This memo describes a search among 11 crystals that contain antimony for a crystal whose band gap is 2.8 eV, within 0.1 eV. Each candidate is calculated in turn with HSE06@PBE in GPAW. All calculations used structures that had been relaxed beforehand with PBEsol. Each candidate's mean atomic mass is already available and is shown in the table below.

```
candidate,mean atomic mass (u)
TaSbO4 (Cmmm),61.12
AlGaIn2Sb4 (Pmm2),101.67
RbYMg4Sb4 (P2/m),75.86
Al3GaSbAs3 (R3m),62.15
AlB5Sb6 (Cm),67.63
Bi2Sb2Te3S3 (Cm),114.05
AlGaSbP (Pmm2),62.36
Ga8SbAs6P (Pmm2),72.50
PbSbAsO6 (P-31c),55.54
Sr2BiSbO6 (C2/m),60.20
Al3In2Sb2As3 (Cm),77.89
```

For crystals that contain antimony, earlier results indicate that the band gap is mostly smaller where the mean atomic mass is higher. The choice of candidates follows this trend.

1. The search begins with AlGaSbP. Its band gap is 0.9 eV.
2. That is too low. A candidate with a lower mean atomic mass is needed, so PbSbAsO6 (55.54 u) comes next and gives 3.2 eV.
3. From the last two results, a straight line reaches the target at a mean atomic mass of roughly 56.73 u. The remaining candidate closest to this is Sr2BiSbO6, at 60.20 u, and it gives 3.0 eV.
4. A straight line through the last two results puts the target at a mean atomic mass of about 64.86 u. Of the candidates left, Al3GaSbAs3 comes nearest, at 62.15 u, and it gives 1.2 eV.
5. Since the value is too low, the next choice is TaSbO4, with a lower mean atomic mass of 61.12 u. The result is 1.8 eV.

Summary of the search: no match was found. The mean atomic mass of the wanted crystal is expected to lie between 60.20 u and 61.12 u, based on the values obtained so far and the selection rule. The untried candidates all fall outside this range. The closest computed value is 3.0 eV, for Sr2BiSbO6.